### Searching crystals of two elements for a specified refractive index

Among 10 crystals of two elements, one with a refractive index of 2.267 to within 0.020 is sought. Candidates are calculated one after another, using LDA in Quantum ESPRESSO 7.5. Values of minimum direct gap for the candidates, as obtained in earlier calculations, are collected below.

| candidate | minimum direct gap (eV) |
|---|---|
| BaO (rock salt) | 1.763 |
| MgO (rock salt) | 5.038 |
| GaN (wurtzite) | 2.121 |
| MgSe (zinc blende) | 2.544 |
| ZrO2 (P2_1/c) | 3.680 |
| MgO (zinc blende) | 3.751 |
| BaS (rock salt) | 1.988 |
| SrO (rock salt) | 3.168 |
| BeO (rock salt) | 9.125 |
| CaO (rock salt) | 3.812 |

Earlier results for crystals of two elements show that those with a larger minimum direct gap mostly have a lower refractive index. This guides the choice of candidates. Starting with MgSe, the calculated refractive index is 2.195. With the value too low, the next choice is BaS, whose minimum direct gap of 1.988 eV is smaller. The calculation gives 2.270. This lies within the tolerance, which identifies this crystal as the one sought.